## Tuning the uniaxial stress of Mg3Zn2O5 (R-3m) by strain along [0001] under uniaxial stress

Calculations with rigid-ion Morse, run in LAMMPS, were set up to find the strain along [0001] under uniaxial stress at which the uniaxial stress of Mg3Zn2O5 (R-3m) reached 4.321 GPa, give or take 0.800 GPa. Only a fixed set of settings was available for the simulations: -3, -1.5, +1.5 and +3 %.

The initial run was made at −1.5 % and gave −4.171 GPa. With the current value too low, the search drew on a basic fact: more stretching needs more tensile stress. Following it, the next run was made at +1.5 % and gave 4.154 GPa. With that, the target of 4.321 GPa was met, and the search stopped.